Here 10 crystals of space group I-4 are screened for a formation energy of −0.92 eV/atom, with a tolerance of 0.03 eV/atom, by calculating one candidate after the other with PBE+D3 in CP2K 2026.2. For each candidate, the volume per atom is known from previous calculations and is shown below.

| candidate | volume per atom (Å³) |
|---|---|
| Cu2SnPbTe4 | 33.23 |
| Al2CuAgS4 | 19.47 |
| LiIn2AgTe4 | 33.13 |
| ZnCdBi4S8 | 26.24 |
| MgCdSi2As4 | 23.71 |
| CaCu2GeSe4 | 24.60 |
| ZnIn2S4 | 23.78 |
| ZnAl2S4 | 20.50 |
| ZnGa2S4 | 20.76 |
| In2CuAgS4 | 22.74 |

Earlier results for crystals of space group I-4 show that those with a larger volume per atom mostly have a higher formation energy, which helps guide the choice of the next candidate.

For the first candidate, CaCu2GeSe4, the calculated formation energy is −0.56 eV/atom.

Being too high, this calls for a candidate with a volume per atom that is smaller. Al2CuAgS4, at 19.47 Å³, gives −0.91 eV/atom.

So Al2CuAgS4 is the answer, giving −0.91 eV/atom, and the search needed two runs.